At what pressure does the minimum direct gap of Na3SbS4 (I-43m) come to 3.694 eV, within 0.006 eV? Calculations with GLLB-SC in GPAW 26.7.0 will settle this. The crystal structures were relaxed beforehand with r2SCAN. It is worth stating the constraint explicitly: the only settings available for runs are 0, 0.5, 1 and 2 GPa.

The first calculation is done at 0 GPa. It gives 3.728 eV. With the first run at one end of the range and its value too high, there is only one direction left to search. 1 GPa comes next and yields 3.657 eV. Treating the last two runs as lying on a straight line, the target falls at about 0.48 GPa. At 0.5 GPa, the nearest available setting, we find 3.690 eV. With 3.690 eV at 0.5 GPa, the target is met. In total we needed three runs.